The question addressed here is which biaxial strain in its plane gives TaS2 (single layer) a mean nearest-neighbour distance of 2.4412 Å, to within 0.0020 Å. Runs are carried out with PBEsol in VASP. Only the settings -2.4, -1.2, 0, +1.2 and +2.4 % are available for these runs.

Run one is made at 0 % and gives 2.4602 Å. It is known that stretching a crystal usually moves its atoms apart. With the present value too high, the search therefore moves to -2.4 %, which returns 2.4418 Å. The target is reached to within tolerance, and the search ends.